# Finding a crystal with a given formation energy among crystals that contain hafnium

We look for a crystal with a formation energy of -2.982 eV/atom, allowing 0.100 eV/atom. There are 14 candidates, all crystals that contain hafnium. The calculations use PBEsol in VASP, one candidate at a time.

Earlier calculations give the volume per atom of each candidate. The table lists them.

```
candidate    structure  volume per atom (Å³)
HfTiRuN3          Imm2                 10.64
HfTiCN              Cm                 10.75
Ca2HfMnBi4       P-4m2                 26.89
Hf4Mo2CN5        P-3m1                 10.94
Zr2HfAl3Ni3       Amm2                 15.46
ZrHf2SnO8           P1                 11.59
ZrHf2GeO8          R3m                 10.28
Ba3HfTi2O9        Cmm2                 13.36
ZrHf3O8           P2/m                 12.44
HfW3C2        P6_3/mmc                 13.17
ZrHf3Si6Ge2         C2                 16.21
Ca3Hf3Ge2C2      P-4m2                 19.13
HfWSiC             R3m                 14.00
HfWN2O2             Pc                 10.72
```

We choose by volume per atom. For crystals that contain hafnium, a larger volume per atom has mostly gone with a higher formation energy. First candidate: HfW3C2. Result: 0.102 eV/atom. The result is above the target. We pick a crystal with a smaller volume per atom. This is ZrHf2GeO8, at 10.28 Å³. It gives -2.952 eV/atom. So this is the crystal we wanted. It meets -2.982 eV/atom.